## Volume per atom of CaTaFePbO6 (F-43m) as a function of pressure

This section finds the pressure giving CaTaFePbO6 (F-43m) a volume per atom of 11.928 Å³, within 0.050 Å³, using PET-OMat-S calculations in UPET. Calculations are available only at 0, 3, 6, 9 and 12 GPa.

The first run, at 0 GPa, gives 12.390 Å³. Value so far: too high. Physically, pressure lowers the volume per atom. The search therefore moves to 6 GPa, with the result 11.908 Å³. This is within the tolerance, and the search ends. Interpolating between the calculated points gives about 5.75 GPa for exactly 11.928 Å³.